A screen of crystals that contain zirconium by linear thermal expansion coefficient at 300 K

This brief searches 14 crystals that contain zirconium for one whose linear thermal expansion coefficient at 300 K is 9.9 ×10⁻⁶/K, to within 0.2 ×10⁻⁶/K. Each candidate is calculated in turn with PET-OMAD-S, using UPET.

For each candidate, the shear modulus is already available from earlier calculations.

| candidate | shear modulus (GPa) |
|---|---|
| ZrHf3N4 (P4/mmm) | 152 |
| ZrTiC2 (P4/mmm) | 145 |
| Zr2HfN3 (I4/mmm) | 144 |
| ZrNb2B6 (R-3m) | 195 |
| ZrB (rock salt) | 81 |
| ZrO2 (P4_2/nmc) | 80 |
| ZrB2 (P6/mmm) | 201 |
| Zr4CN3 (Pm-3m) | 141 |
| ScZrNi4Si4 (Cmmm) | 64 |
| ZrPt3 (Cu3Au type) | 106 |
| ZrNiSn (half-Heusler) | 69 |
| Zr2TiC3 (I4/mmm) | 153 |
| ZrNi (Cmcm) | 39 |
| ZrPdSn (half-Heusler) | 51 |

The choice here is guided by earlier results for crystals that contain zirconium: a higher shear modulus mostly comes with a smaller linear thermal expansion coefficient at 300 K. The first candidate is Zr4CN3, and its linear thermal expansion coefficient at 300 K comes out as 6.4 ×10⁻⁶/K. To bring the value up, the search moves to a lower shear modulus. With 39 GPa, ZrNi is chosen, and it gives 9.9 ×10⁻⁶/K. That matches the target of 9.9 ×10⁻⁶/K, so this is the crystal that was sought.